### Films that contain bismuth screened for a given density of states near the Fermi level

The task was to find which of 9 films that contain bismuth had a density of states near the Fermi level of 0.74 states/eV per atom, within 0.02 states/eV per atom. The density of states near the Fermi level was calculated with PBE in GPAW for one candidate at a time. We started from the mean nearest-neighbour distance of the candidates, which earlier calculations had already provided, as given below.

```
candidate       crystal structure                     film  mean nearest-neighbour distance (Å)
VMnBi2(11-20)               P-3m1                    6.3 Å                                2.765
SrFe2BiAs(101)                  –   8 Å, Bi at the surface                                2.569
Au3Sn8Bi4(001)                  –  10 Å, Bi at the surface                                2.851
MnBi(10-10)             NiAs type                   14.9 Å                                2.825
InBi(100)                  P4/nmm                   12.4 Å                                3.217
NiPdBi2(10-10)              P-3m1                   14.7 Å                                2.719
PtBiTe(001)                 P2_13                   10.1 Å                                2.729
Li5Bi(10-10)                  R32                    9.1 Å                                2.813
NaBi(110)                  P4/mmm                    4.9 Å                                3.228
```

For films that contain bismuth, earlier results had shown that the mean nearest-neighbour distance and the density of states near the Fermi level mostly moved in opposite directions, with a larger mean nearest-neighbour distance giving a lower density of states near the Fermi level. We relied on this when choosing.

1. We started with MnBi(10-10), which gave 0.49 states/eV per atom.
2. Since the value was too low, the next candidate had a smaller mean nearest-neighbour distance. This was SrFe2BiAs(101), with a mean nearest-neighbour distance of 2.569 Å, and it gave 0.81 states/eV per atom.
3. Because the last result was too high, NiPdBi2(10-10), with a larger mean nearest-neighbour distance of 2.719 Å, was calculated next and gave 0.74 states/eV per atom.

This was the crystal we had been looking for, and the search ended there.